Which of 13 crystals with the zinc-blende structure has an estimated Vickers hardness of 6.09 GPa, within 0.30 GPa? Candidates are calculated one at a time with SevenNet-l3i5 in SevenNet.

Earlier calculations provide the bulk modulus for every candidate. The following table collects these values.

| candidate | bulk modulus (GPa) |
|---|---|
| InSb | 37.7 |
| SiC | 196.5 |
| InN | 125.9 |
| AlP | 86.1 |
| BP | 137.9 |
| GaAs | 60.5 |
| AlAs | 64.5 |
| GaSb | 24.5 |
| InAs | 49.1 |
| GeSn | 54.8 |
| SnC | 129.5 |
| InP | 64.5 |
| GaP | 72.6 |

The choice of candidates is guided by earlier results for crystals with the zinc-blende structure. In these, the estimated Vickers hardness is mostly higher when the bulk modulus is higher.

Starting with SnC, the result is 9.97 GPa. This result is too high, so the next candidate should have a lower bulk modulus. It is AlP, with a bulk modulus of 86.1 GPa, and gives 6.27 GPa. The result agrees with the target of 6.09 GPa within the tolerance. This crystal is the one looked for.